Which of 9 crystals that contain indium has a Young's modulus of 62 GPa, within 5 GPa? We calculate the Young's modulus with PET-MAD-S 1.6 in UPET, one candidate after another.

Earlier calculations give the mean nearest-neighbour distance of each candidate, as the following table lists.

| candidate | mean nearest-neighbour distance (Å) |
|---|---|
| AlGaIn8As10 (Pm) | 2.581 |
| AlIn3SbAsP2 (Ima2) | 2.512 |
| In3Au2Pd (R3m) | 2.724 |
| Y3Al2InN6 (Cm) | 2.051 |
| Ga2InSbP2 (Imm2) | 2.445 |
| In3Au7Sn2Bi3 (P3m1) | 2.855 |
| Zn2InAgSe4 (Pm) | 2.478 |
| GaInN2 (P3m1) | 1.995 |
| In2AsP (P2_1/m) | 2.459 |

Earlier results establish a rule that holds for crystals that contain indium: as the mean nearest-neighbour distance rises, the Young's modulus mostly falls. This rule steers the search.

We begin with GaInN2, which gives 192 GPa. We continue with In3Au2Pd, whose mean nearest-neighbour distance is larger at 2.724 Å, because the last result is too high. This yields 15 GPa. A straight line through the last two results puts the target at a mean nearest-neighbour distance of about 2.530 Å. Of the remaining candidates, AlIn3SbAsP2 comes closest, with 2.512 Å, and gives 71 GPa. From a linear estimate through the last two results, the target lies at a mean nearest-neighbour distance of about 2.546 Å. The closest remaining crystal, AlGaIn8As10 (2.581 Å), gives 69 GPa. None of the untried candidates has a mean nearest-neighbour distance between 2.581 Å and 2.724 Å, the range in which the results so far and the search rule place the wanted crystal. The search therefore ends after four runs without finding it. The closest value belongs to AlGaIn8As10, at 69 GPa.